**Target volume per atom of NbFeSb (half-Heusler): search over the strain along [001] under uniaxial stress**

This search seeks the strain along [001] under uniaxial stress for which the volume per atom of NbFeSb (half-Heusler) equals 17.473 Å³ within 0.020 Å³. All runs are PBEsol calculations in ABINIT. Only the settings 0, +1.5, +3 and +4.5 % are available for calculation.

The first run, at 0 %, gives 17.043 Å³. The last result was too low. The relevant physical fact is that stretching a crystal usually gives it more volume. Accordingly, +1.5 % was chosen next. This run gave 17.180 Å³. The last two runs, joined by a straight line, point to about +4.7 %. The closest available setting, +4.5 %, gives 17.461 Å³. This result matches the target of 17.473 Å³ within the tolerance. The search ends here, after three runs.